We require the pressure that brings the orbital moment of the most magnetic element of CoPd (R-3m) to 0.115 μB (tolerance 0.001 μB). Runs were made with GPAW at the PBEsol level. The settings that can be calculated are 0, 3, 6, 9 and 12 GPa. Values in between cannot be run.

Starting at 12 GPa, the value obtained is 0.108 μB.

Because the first setting was at the edge of the range and its value was too low, the remaining settings all lie in one direction. 6 GPa follows and returns 0.112 μB.

That was in the right direction but short of the target. Going further, to 3 GPa, gives 0.115 μB.

That is close enough to the target, and the search stops at this point.